The strain along [001] under uniaxial stress at which the volume per atom of Fe3CoB4 (Pm) comes to 7.740 Å³, within 0.005 Å³, is sought. Calculations were performed with PBEsol in VASP. No settings other than -2, -1, 0, +1 and +2 % were considered in the calculations.

The search is started at 0 %, where 7.686 Å³ is obtained. The next run used +1 %, which gave 7.711 Å³. This setting was chosen on the side indicated by physics, since stretching a crystal usually gives it more volume and the preceding value was too low. The last two runs, joined by a straight line, place the target at about +2.2 %. At +2 %, the nearest setting available, 7.738 Å³ is obtained. The target 7.740 Å³ is thereby reached within the tolerance, and no further runs were made.

A complete record of the runs, arranged in the order in which they were made, is given in the table below.

| strain (%) | volume per atom (Å³) |
|---|---|
| 0 | 7.686 |
| 1 | 7.711 |
| 2 | 7.738 |